Question: which pressure brings the lattice parameter b of TaNb2VN4 (Pmm2) to 5.628 Å, within 0.002 Å? Method: PET-MAD-S 1.6 in UPET 0.3.1. Calculations can be run at 0, 3, 6 and 9 GPa and at no other settings.

The search starts at 9 GPa. The result there is 5.613 Å.

The last result was too low. The choice of the next setting follows from the fact that pressure usually shortens the lattice parameters. That setting is 3 GPa. It yields 5.646 Å.

A straight line through the last two runs reaches the target at about 6.3 GPa. The nearest available setting is 6 GPa. It gives 5.629 Å.

That is within the allowed distance from 5.628 Å. The search is complete.

Each run from the text above appears in the following table. Rows follow the order of the runs.

| pressure (GPa) | b (Å) |
|---|---|
| 9 | 5.613 |
| 3 | 5.646 |
| 6 | 5.629 |